Finding the pressure that gives NaCoO2 (R-3m) the minimum optical phonon frequency we want

At which pressure does NaCoO2 (R-3m) reach a minimum optical phonon frequency of 251.68 cm⁻¹, within 3.00 cm⁻¹? We answer that by running PBE calculations in VASP. The runs are limited to 0, 5, 10, 15 and 20 GPa, with nothing in between.

We start at 0 GPa and get 188.34 cm⁻¹. Here the first run already used the outermost setting and landed too low. With only one side left to try, we take 10 GPa, and the result is 223.54 cm⁻¹. If you draw a straight line through the last two points, it reaches the target near 18.0 GPa. So we go to 20 GPa, the closest available, and get 252.74 cm⁻¹. This is close enough to 251.68 cm⁻¹, within the tolerance, so the search is done after three runs.